CoCu (P3m1): adjusting biaxial strain in the (0001) plane to obtain a required volume per atom

This brief records a search for the biaxial strain in the (0001) plane that brings the volume per atom of CoCu (P3m1) to 11.078 Å³, to within 0.020 Å³, using optB88-vdW as implemented in SIESTA. Calculations are available only at the following settings: -1.5, -0.75, 0, +0.75 and +1.5 %.

The run at 0 % returns 11.310 Å³. At this stage the result is too high. It is known that stretching a crystal usually gives it more volume. The search therefore moves to −1.5 %, where the value is 11.077 Å³. With this result inside the tolerance, the search stops.